Search among crystals of space group R3m for a crystal with a prescribed band gap

The search concerned 14 crystals of space group R3m. A band gap of 1.2 eV, with a tolerance of 0.1 eV, was to be found, and the candidates were calculated one at a time at the PBEsol level with VASP. Known values of the mean atomic mass for the candidates are listed as follows.

| candidate | mean atomic mass (u) |
|---|---|
| BaCaCl2F2 | 47.7 |
| Zr2Si3GeN8 | 32.2 |
| Mg2Zn5O7 | 34.8 |
| InBAs2 | 68.9 |
| HfGeN2 | 69.8 |
| TaWCN | 97.7 |
| Al5Ga2Sb2As5 | 63.7 |
| TaSi8SnC10 | 32.2 |
| Ta3AlRu8 | 114.9 |
| ZrAs | 83.1 |
| NbSn2B | 85.3 |
| AlInP2 | 50.9 |
| Li2Sc2TeSe3 | 58.5 |
| Na2Li2SeO | 25.8 |

For crystals of space group R3m, it was found earlier that the band gap is mostly smaller where the mean atomic mass is higher. This trend is used in selecting candidates.

1. The first candidate was BaCaCl2F2, for which a band gap of 5.6 eV was obtained.
2. A result above the target was obtained, so Ta3AlRu8 was selected, having a higher mean atomic mass of 114.9 u. The calculation gave 0.0 eV.
3. Drawing a straight line through the previous two results pointed to a mean atomic mass of about 100.5 u. Among those left, TaWCN (97.7 u) was closest. Its result was 0.0 eV.
4. Since the last result was too low, a candidate with a lower mean atomic mass was taken. For InBAs2 (68.9 u), 0.0 eV was obtained.
5. The value falls short of the target. Accordingly, AlInP2, whose mean atomic mass is lower at 50.9 u, was calculated next and yielded 1.3 eV.

This crystal meets the tolerance and is recorded as the result of the search, which required five runs.